Calculations with MACE-MPA-0+D3(BJ) in MACE 0.3.16 tell us at which biaxial strain in the (0001) plane the density of MgZnO2 (P3m1) equals 4.121 g/cm³ within 0.005 g/cm³. Only the settings 0, +1.2, +2.4 and +3.6 % are available for a run, and the search stays within them.

At 0 %, the first calculation yields 4.216 g/cm³. The current result is too high. Since stretching a crystal usually lowers its density, the next run moves to +2.4 %, which gives 4.145 g/cm³. A straight line through the last two runs reaches the target at about +3.2 %. The nearest available setting is +3.6 %, and it gives 4.120 g/cm³. The run at +3.6 % gives 4.120 g/cm³, which meets the target of 4.121 g/cm³. The search takes three runs.